We calculate the formation energy of 14 crystals that contain tantalum one by one with PET-OMat-S in UPET 0.3.1 until one reaches -0.7279 eV/atom within 0.0300 eV/atom. For each candidate, the volume per atom is already known from earlier calculations:

| candidate | structure | volume per atom (Å³) |
|---|---|---|
| Ti3TaNb4Ru8 | P4mm | 15.530 |
| TaMnP | P4/nmm | 13.291 |
| TaAl5 | R-3c | 16.389 |
| HfTa2C3 | C2/m | 11.597 |
| TaNbAsP | Cm | 16.878 |
| TaMo5N6 | Cm | 10.304 |
| TaGaPt | half-Heusler | 18.562 |
| Ti4TaC5 | R-3m | 10.429 |
| TiTaCu | P4/nmm | 15.733 |
| TaNbN2 | Pbcm | 10.840 |
| TaNbSb2As2 | Cm | 20.766 |
| TaCrN2 | P4/mmm | 9.937 |
| TaNbCN | R3m | 11.230 |
| Ti4Ta2CrAlC4 | P-3m1 | 12.765 |

For crystals that contain tantalum, earlier results link a larger volume per atom to a mostly higher formation energy, and the search relies on this link.

We begin with Ti4TaC5, which gives -0.8542 eV/atom. This is too low, so we turn to a crystal with a larger volume per atom: HfTa2C3, with 11.597 Å³, which gives -0.7997 eV/atom. A straight line through the last two results crosses the target at a volume per atom near 13.136 Å³. We therefore calculate TaMnP, whose volume per atom of 13.291 Å³ is closest, and get -0.7292 eV/atom. With this value within the tolerance, the search has found its crystal after three runs.